# Target phonon-limited hole mobility at 300 K normal to the strained plane for Cd2TeS (P-4m2), varying the biaxial strain in the (001) plane

This search looks for the biaxial strain in the (001) plane that brings the phonon-limited hole mobility at 300 K normal to the strained plane of Cd2TeS (P-4m2) to 49 cm²/(V s), within 1 cm²/(V s), using PBEsol in Quantum ESPRESSO. For the mobility, the bands were fitted to HSE06 in VASP, and the electron–phonon couplings come from a GGA in Quantum ESPRESSO. Possible settings: -0.75, 0, +0.75 and +1.5 % only.

A first calculation at 0 % yields 58 cm²/(V s).

The result lies above the target, so a second run at +0.75 % is needed to find the direction. It gives 54 cm²/(V s).

The last two runs give a linear estimate of about +1.69 %. Nearest available: +1.5 %, with 48 cm²/(V s).

Close enough to 49 cm²/(V s), and the search stops here.